# Tuning the volume per atom of Cu5Au3Sb8 (P-3m1) by biaxial strain in the (0001) plane

Aim of this experiment: find the biaxial strain in the (0001) plane that brings the volume per atom of Cu5Au3Sb8 (P-3m1) to 21.513 Å³ (tolerance 0.040 Å³). Method: MACE-MPA-0, as implemented in MACE 0.3.16. No settings other than -2, -1, 0, +1 and +2 % can be used for a run.

We start at 0 % and obtain 21.696 Å³. Known from physics: stretching a crystal usually gives it more volume. With the current value too high, the search moves to -1 % and obtains 21.501 Å³.

Since this value is within the tolerance, we stop here, after two runs. By interpolation between the runs, the setting for exactly 21.513 Å³ is about -0.94 %.